# Selecting from sheets that contain sulfur by energy above the bulk

The target is an energy above the bulk of 0.30 J/m², within 0.01 J/m², among 8 sheets that contain sulfur. Each candidate is calculated separately with PBE+D3 in SIESTA.

Earlier calculations give the layer spacing of each candidate:

\begin{tabular}{lrr}
\hline
candidate & form & layer spacing (Å) \\
\hline
Sb2TeSeS & 2 layers & 9.58 \\
Ga2In2Se3S & 2 layers & 8.21 \\
SiS2 & 2 layers & 6.12 \\
Sb2S3 & 2 layers & 9.14 \\
LaBiS2O & 2 layers & 14.02 \\
GaS & 4 layers & 7.77 \\
Sn4Se3S5 & 2 layers & 5.97 \\
Sb4SeS5 & 3 layers & 9.28 \\
\hline
\end{tabular}

Earlier results for sheets that contain sulfur show that those with a larger layer spacing mostly have a higher energy above the bulk. This guides the choice.

1. The first result, for GaS, is 0.35 J/m².
2. This is more than the target, which points toward a smaller layer spacing. SiS2, with 6.12 Å, gives 0.30 J/m².

The search therefore ends here with the crystal sought.